This search looks for the biaxial strain in the (0001) plane that gives CuPtSn2 (P-3m1) an in-plane stress of -1.5 GPa, allowing 0.3 GPa. All runs are done in VASP with PBEsol. The settings at which a run can be performed are -1.6, -0.8, +0.8 and +1.6 %, and no intermediate values are available.

The search starts at -1.6 %, which gives -2.7 GPa.

The current value is too low. Since more stretching needs more tensile stress, the next run moves to -0.8 %, which gives -1.4 GPa.

With this result inside the tolerance of the target, the search is complete.

Between the runs, the interpolated setting for exactly -1.5 GPa is about -0.862 %.